## Selection among crystals that contain indium by effective electron mass

We search 11 crystals that contain indium for an effective electron mass of 0.17 mₑ, allowing a tolerance of 0.01 mₑ. Each candidate is treated individually with VASP at the PBEsol level. For each candidate, the band gap has been determined in earlier calculations. These values are collected below.

```
candidate	structure	band gap (eV)
LiInSe2	Pna2_1	1.653
Y2ScIn3N6	C2	1.374
NaIn5S8	F-43m	0.365
YAl6GaIn4N12	P1	1.593
Sc2Al4GaInO12	P1	3.540
AlGa3In4N8	P-4	0.576
Al2InAs3	Cm	1.044
Y2AlIn3N6	Cm	0.573
Ga2In3P5	Imm2	0.855
Al3InN4	Pm	2.073
Ca2YInSe5	Cmc2_1	1.316
```

The choice of the next candidate is informed by earlier results for crystals that contain indium, in which the effective electron mass tends to be larger where the band gap is larger.

The initial candidate, NaIn5S8, returns an effective electron mass of 0.09 mₑ. The result being too low, the search proceeds to Al2InAs3, whose band gap of 1.044 eV is larger. It returns 0.08 mₑ. For Al2InAs3, the value departed from the target against expectation, so the band gap alone does not determine the outcome. The search proceeds nonetheless. With the result too low, LiInSe2 is selected for its larger band gap (1.653 eV). Its calculated value is 0.21 mₑ. Drawing a straight line through the last two points, the target corresponds to a band gap near 1.466 eV. Of those left, Y2ScIn3N6 is closest at 1.374 eV, and its result is 0.17 mₑ. This crystal is therefore the one sought, and the search ends after four runs.